For GaAlAs2 (R3m), we search for the strain along [1-100] under uniaxial stress that gives a uniaxial stress of 1.51 GPa, within 0.30 GPa. Each run uses PET-OMat-S in UPET 0.3.1. We pick the answer from -3, -1.5, +1.5 and +3 %, because those are the only settings we can run.

Our first run uses +3 % and returns 3.05 GPa. With the value too high, we turn to −1.5 %, because more stretching needs more tensile stress. This run gives −1.53 GPa. Fitting a straight line to the last two runs puts the target near +1.5 %. We take +1.5 %, the closest setting, which yields 1.55 GPa. This meets the target of 1.51 GPa within the tolerance, which ends the search after three runs.